## Finding the biaxial strain in the (001) plane that gives KPH2SO3 (Cm) a wanted density

Here we search for the biaxial strain in the (001) plane that gives KPH2SO3 (Cm) a density of 2.15 g/cm³, within 0.01 g/cm³, using LAK in VASP. Keep in mind that runs can be done at 0, +1, +2 and +3 % and nowhere in between.

Start with +1 %: the result is 2.21 g/cm³. The current value is too high. Since stretching a crystal usually lowers its density, we choose +2 %, and the result is 2.18 g/cm³. From the last two runs, a linear estimate puts the target at about +3.0 %. At +3 %, the nearest available setting, the result is 2.15 g/cm³. The search is done: +3 % gives 2.15 g/cm³, close enough to 2.15 g/cm³. It took three runs.